The task: find the share of N replaced by C at which the lattice parameter a of ZrN (NiAs type) comes to 3.2005 Å, within 0.0010 Å. The runs use r2SCAN in VASP 6.6.1. For this search, the available settings are 0, 5.56, 12.5 and 25 %. Values in between cannot be calculated.

We start at 25 %. The result is 3.2113 Å. At the end of the range, the first run gave a value that is too high. That leaves settings on one side only. Next is 5.56 %, which gives 3.1929 Å. The linear estimate from the last two runs is 13.6 %. Nearest to that is 12.5 %, which gives 3.1998 Å. The search ends at 12.5 %. Its value of 3.1998 Å lies within the tolerance. Total: three runs.